Finding the strain along [110] under uniaxial stress that gives AlSb (zinc blende) a set transverse strain

We want the strain along [110] under uniaxial stress at which the transverse strain of AlSb (zinc blende) reaches 0.558 %, within 0.100 %. SevenNet-0 calculations in SevenNet answer this. We can run the calculation only at -3, -1.5, +1.5 and +3 %.

We start at -3 %. The result is 1.005 %. Here a crystal that is stretched in one direction usually shrinks across it. Our result is too high, so +1.5 % is the sensible next step. It yields -0.509 %. We draw a straight line through the last two results. It hits the target near -1.7 %. We run at -1.5 %, the closest setting, and get 0.502 %. The result is within the tolerance, so no further run is needed.

Each run from the steps above has one row in the table. The rows follow the order of the runs.

```json
[
  {"strain (%)": -3, "transverse strain (%)": 1.005},
  {"strain (%)": 1.5, "transverse strain (%)": -0.509},
  {"strain (%)": -1.5, "transverse strain (%)": 0.502}
]
```